The aim is to find, among 11 crystals that contain chlorine, one with a maximum zone-centre phonon frequency without LO shift of 511.0 cm⁻¹, give or take 9.0 cm⁻¹. Candidates are calculated one by one with MACE-MPA-0 in MACE 0.3.16.

Here is the bulk modulus for each candidate, taken from earlier calculations.

```
candidate,structure,bulk modulus (GPa)
Cs4TlCl5,I4,12
Cu2BiCl,R3m,47
CsRbCl2,P-3m1,12
La3YCl4O4,I4mm,61
Ag2ICl,R-3m,35
LiInAsCl,R3m,27
Na3CuCl4,P-43m,23
LiGaNiCl6,P-31c,43
Na6IClO2,P4/mmm,29
KPbCl3,cubic perovskite,21
Ta2Ag2P3Cl3,Amm2,59
```

For crystals that contain chlorine, earlier data suggest the bulk modulus and the maximum zone-centre phonon frequency without LO shift mostly rise together: a higher bulk modulus usually means a higher maximum zone-centre phonon frequency without LO shift. This steers the search.

1. The first candidate is Na3CuCl4, with a maximum zone-centre phonon frequency without LO shift of 193.8 cm⁻¹.
2. That is too low, so a crystal with a higher bulk modulus is next: La3YCl4O4, whose bulk modulus is 61 GPa. It gives 509.9 cm⁻¹.

This is the crystal we were looking for, found after two runs.